For ThN (rock salt), we look for the share of Th replaced by Y giving a density of 12.15 g/cm³, accepting results within 0.30 g/cm³. The calculations use PET-MAD-S 1.6 in UPET 0.3.1. No intermediate settings are available, as runs are limited to 0, 25, 50, 75 and 100 %.

Starting at 100 % gives a value of 5.78 g/cm³.

With the first run at the limit of the range giving too low a value, the remaining settings all lie on one side of it. Of these, 50 % is taken next. The result is 9.07 g/cm³.

A linear estimate from the last two results puts the target at roughly 3 %, so the next run is at 0 %. It gives 12.14 g/cm³.

With this value inside the tolerance, the workflow finishes.